The task is to find which of 12 films with (10-10) faces has a surface energy of 1.3 J/m², within 0.1 J/m². The surface energy is calculated for one candidate at a time with LDA in SIESTA.

Values of mean nearest-neighbour distance for each candidate, from earlier calculations, are listed below.

| candidate | crystal structure | film | mean nearest-neighbour distance (Å) |
|---|---|---|---|
| TiO(10-10) | P-62m | 11.4 Å | 1.9908 |
| Pb(10-10) | hcp | 17.9 Å | 3.3672 |
| In3Ni2(10-10) | P-3m1 | 3.8 Å | 2.4450 |
| InP(10-10) | wurtzite | 3.6 Å | 2.4896 |
| CuSn(10-10) | NiAs type | 7.1 Å | 2.5271 |
| Al2S3(10-10) | R-3c | 7.0 Å | 2.2579 |
| VMoN2(10-10) | P-3m1 | 7.3 Å | 2.0077 |
| TaN(10-10) | NiAs type | 7.6 Å | 2.1422 |
| AlP(10-10) | wurtzite | 13.4 Å | 2.3270 |
| HfN(10-10) | NiAs type | 5.4 Å | 2.1480 |
| K2BrCl(10-10) | R-3m | 7.6 Å | 2.9418 |
| MgZnSe2(10-10) | P6_3mc | 7.2 Å | 2.4269 |

The selection uses a trend from earlier results for films with (10-10) faces: where the mean nearest-neighbour distance is larger, the surface energy is mostly lower. The first candidate is HfN(10-10). Its surface energy comes out as 2.7 J/m². Above target. Next is CuSn(10-10), with a larger mean nearest-neighbour distance (2.5271 Å). Result: 1.3 J/m². The result matches the target, which identifies this crystal as the one sought and ends the search.